Using LDA in SIESTA, I search for the pressure that gives CoPtW2 (Pmm2) a mean nearest-neighbour distance of 2.649 Å, with a tolerance of 0.001 Å. Runs are possible at 0, 2, 4 and 8 GPa, and at no settings outside this list.

At 0 GPa, the first calculation yields 2.654 Å. The value so far is too high. Since pressure usually brings the atoms closer together, I moved to 4 GPa, which gave 2.644 Å. A straight line through the last two runs reaches the target at about 2.0 GPa. The nearest available setting is 2 GPa, which gives 2.649 Å. That is within the tolerance, so the search stops here.